Search over the biaxial strain in its plane for a target mean nearest-neighbour distance of TaNbSe2S2 (single layer)

At which biaxial strain in its plane does the mean nearest-neighbour distance of TaNbSe2S2 (single layer) come to 2.4773 Å, within 0.0007 Å? This is determined with LDA in Quantum ESPRESSO. No settings other than -0.8, 0, +0.8 and +1.6 % were considered in the runs.

A first run at 0 % gives 2.4818 Å.

The result is too high, and stretching a crystal usually moves its atoms apart. The next setting is therefore -0.8 %, for which 2.4775 Å is obtained. At -0.8 %, a value of 2.4775 Å is found, which meets the target. The search required two runs.